The aim is to find the biaxial strain in the (100) plane at which the volume per atom of BaSr2Ti3O9 (P4/mmm) comes to 12.118 Å³, within 0.010 Å³. Calculations with PBEsol in GPAW are used for this. Runs can be carried out at the following settings only: -0.5, 0, +0.5 and +1 %.

The initial run at +0.5 % gives a value of 12.195 Å³. As stretching a crystal usually gives it more volume, and the present result is too high, the setting -0.5 % lies on the appropriate side. Its run gives 12.030 Å³.

By a linear estimate from the last two runs, the target lies near +0.03 %. The closest available setting, 0 %, gives 12.112 Å³. The result lies within the tolerance of the target value, so the search is complete after three runs.